# Tuning the minimum optical phonon frequency of KLaCr2O6 (P4/mmm) by pressure

This search looks for the pressure that brings the minimum optical phonon frequency of KLaCr2O6 (P4/mmm) to 110.82 cm⁻¹. A deviation of up to 1.00 cm⁻¹ is accepted. All runs use PET-OMat-S in UPET. The set of possible settings was limited to 0, 2, 4 and 8 GPa.

The starting point is 8 GPa. It gives 120.33 cm⁻¹.

Since the first setting lies at one end of the range, a result that is too high leaves only one side open. The search moves to 4 GPa. This run gives 111.50 cm⁻¹.

The result falls within the tolerance. In total, the search took two runs.